**Searching films with (100) faces for a chosen minimum direct gap**

Among 10 films with (100) faces, we looked for one with a minimum direct gap of 2.1 eV, allowing 0.1 eV, and evaluated the candidates one by one with PBE in VASP.

The mean nearest-neighbour distance of every candidate is available from earlier calculations and is collected here.

```
candidate         crystal structure    film  mean nearest-neighbour distance (Å)
NaCuO2(100)                    C2/m   8.6 Å                               1.9802
ScInO3(100)                    C2/m  11.6 Å                               2.0699
TiGeO4(100)                    Cmmm   6.5 Å                               1.8437
B3AsN2(100)                    Imm2   8.6 Å                               1.6295
MgSiO3(100)                    C2/m  18.8 Å                               1.7166
Al2Ga3AsP4(100)                Imm2   5.9 Å                               2.3703
InCuSe2(100)                 Pmn2_1   8.3 Å                               2.4563
AlGa2SbP2(100)                I-4m2   4.1 Å                               2.3641
Sc2GeTe2Se2(100)               Imm2   5.7 Å                               2.6352
HfO2(100)                  I4_1/amd   4.0 Å                               1.9775
```

Among films with (100) faces, a larger mean nearest-neighbour distance has mostly gone with a smaller minimum direct gap in earlier results, and this guides which candidate to try.

Starting with MgSiO3(100), we obtain 4.5 eV. The result exceeds the target, so the next choice was AlGa2SbP2(100), with its larger mean nearest-neighbour distance of 2.3641 Å. It gives 0.9 eV. The last two results, taken on a straight line, call for a mean nearest-neighbour distance near 2.1483 Å, and the best match remaining, ScInO3(100) with 2.0699 Å, gives 2.1 eV. This lies within the tolerance around the target of 2.1 eV, so this crystal is the one sought, found after three runs.